We sought the strain along [010] under uniaxial stress at which the volume per atom of WMo3N4 (Fmm2) reached 9.92 Å³ to within 0.01 Å³, using PBEsol calculations in VASP. Runs were possible only at -1.6, -0.8, 0, +0.8 and +1.6 %.

Starting at 0 %, we obtained 9.97 Å³. The value was too high. Since stretching a crystal usually gives it more volume, the next run used −1.6 %, which gave 9.88 Å³. A straight line through the last two runs reached the target at about −0.89 %. The nearest available setting was −0.8 %, which gave 9.92 Å³. This met the target of 9.92 Å³ within the tolerance after three runs in total.

The runs are listed below in the order in which they were done.

```
strain (%)  volume per atom (Å³)
0                           9.97
−1.6                        9.88
−0.8                        9.92
```